Which biaxial strain in its plane gives Bi2S3 (single layer) a minimum direct gap of 1.58 eV? A deviation of up to 0.01 eV is accepted. The minimum direct gap is calculated with SCAN in VASP 6.6.1. r2SCAN was used for the relaxation that preceded these calculations. Calculations can be done for -2, -1, 0, +1 and +2 % and for no other setting.

Start at -1 %. This gives 1.82 eV.
That is too high. One run does not show which way to go, so we try +1 %. This gives 1.67 eV.
By a linear estimate, the target lies at about +2.2 %. The closest available setting is +2 %, and it gives 1.58 eV.
This is within the tolerance. The search ends.

The table lists all runs in the order they were made.

| strain (%) | minimum direct gap (eV) |
|---|---|
| -1 | 1.82 |
| 1 | 1.67 |
| 2 | 1.58 |